Target: a density of 8.2 g/cm³, within 0.2 g/cm³, among 11 crystals of space group C222. Each candidate is calculated separately with PBEsol in VASP 6.6.1.

Here is the known mean atomic mass for every candidate:

| candidate | mean atomic mass (u) |
|---|---|
| K4AuPd3Pb4 | 125.12 |
| In8CdPt | 122.60 |
| Ti2GeO6 | 29.37 |
| TiNb3O8 | 37.88 |
| Hf2GeO6 | 58.40 |
| Na4AuPd3Pb4 | 119.75 |
| In8CdNi | 108.97 |
| CdHgAs2P2 | 87.47 |
| Zr2GeO6 | 39.01 |
| Si8Sn3C | 49.40 |
| V2Zn5In | 67.95 |

Guide for the choice: in earlier results for crystals of space group C222, those with a higher mean atomic mass mostly also have a higher density.

1. Ti2GeO6 goes first and comes out at 2.6 g/cm³.
2. The result is below the target, so the next candidate should have a higher mean atomic mass. In8CdPt has 122.60 u and comes out at 8.3 g/cm³.

That matches the target of 8.2 g/cm³, and the search is done after two runs.